We searched 14 crystals of three elements for one with a refractive index of 1.7 (within 0.1). Candidates were calculated one after another with LDA in VASP. We did not relax the structures again. They had been relaxed earlier with r2SCAN. Each candidate's band gap had been calculated earlier. These values are given below.

```
candidate	structure	band gap (eV)
CaSiP2	I-42d	1.19
HfSiS4	I4_1/amd	1.56
AlAgS2	P6_3/mmc	1.55
BaZrO3	cubic perovskite	3.10
Mg6SeS5	P-62m	3.02
YAuO2	R-3m	2.56
PbTiO3	P4mm	1.68
NaLiC2	Imm2	3.33
AlCuO2	R-3m	2.00
RbPF6	R-3	7.26
ZnGeO3	R-3	2.49
ZnSnO3	R-3	1.51
CaSnO3	R-3	3.08
ZnGeO3	R3c	1.79
```

Earlier results had shown that, for crystals of three elements, the band gap and refractive index mostly move in opposite directions, a larger band gap going with a lower refractive index. This informed the choice.

First calculated was AlAgS2, with a refractive index of 2.7.

The value was above the target. We moved to a larger band gap and took NaLiC2 (3.33 eV), which gave 1.7.

The result was within the tolerance, and the search ended with this crystal.